Question for this entry: at which share of Ti replaced by Sc does the Grüneisen parameter of Ti (hcp) come to 0.877 (within 0.004)? I answer it with PBEsol runs in VASP. I can only run the calculations at 0, 50, 87.5 and 100 %.

First setting tried: 0 %. Result: 1.112. My starting point was already at the end of the range, and the result there was too high. That leaves only one direction to go, so the next run was 87.5 %, which gave 0.885. Closer, but not there yet. Going further in the same direction, 100 % gives 0.876. Good enough: the result is within tolerance, and I made three runs in total. Interpolated between the runs, the setting for exactly 0.877 is about 98.6 %.

Here are all the runs described above, in the order I made them.

| share replaced (%) | Grüneisen parameter at 300 K |
|---|---|
| 0 | 1.112 |
| 87.5 | 0.885 |
| 100 | 0.876 |